The search covers 8 crystals with the Heusler structure that contain tin, looking for a Fermi velocity of 7.243 ×10⁵ m/s within 0.100 ×10⁵ m/s. I calculated the Fermi velocity for one candidate at a time, with OFR2 in VASP. What we did know from the start is the mean atomic mass of each crystal:

| candidate | mean atomic mass (u) |
|---|---|
| LuPd2Sn | 127 |
| MnAg2Sn | 97 |
| MnPd2Sn | 97 |
| MnCo2Sn | 73 |
| MnAu2Sn | 142 |
| TiPd2Sn | 95 |
| ScPd2Sn | 94 |
| MnPt2Sn | 141 |

Earlier results for crystals with the Heusler structure that contain tin show that those with a higher mean atomic mass mostly have a higher Fermi velocity. That gives a sensible way to choose which candidate to try.

The first candidate is TiPd2Sn, and its Fermi velocity comes out at 3.601 ×10⁵ m/s.

The value is too low. Going to a higher mean atomic mass leads to MnAu2Sn at 142 u, which gives 8.788 ×10⁵ m/s.

The last two results, joined by a straight line, reach the target at a mean atomic mass near 128 u. LuPd2Sn is the nearest remaining candidate, at 127 u, and comes out at 5.808 ×10⁵ m/s.

A straight line through the last two results puts the target at a mean atomic mass of about 134 u. Of the crystals left, MnPt2Sn comes nearest (141 u), and it gives 7.232 ×10⁵ m/s.

This crystal is the answer, since its result is within the tolerance of the target.